For InP (zinc blende), which share of In replaced by Al gives a Debye temperature of 415 K, within 10 K? Each run is a PET-OMAD-S calculation in UPET. Only the following settings are available: 0, 25, 50, 75 and 100 %.

The first run is at 50 %. It gives 355 K.

A second run is needed to find the direction, since the value is too low. At 25 % it gives 315 K.

Reverse the direction. The run at 75 % gives 417 K.

The target was 415 K. This result is within the tolerance, so the search ends.

For exactly 415 K, interpolation gives about 74.2 %.

Below is every run from the text above, in the order of calculation.

| share replaced (%) | elastic Debye temperature (K) |
|---|---|
| 50 | 355 |
| 25 | 315 |
| 75 | 417 |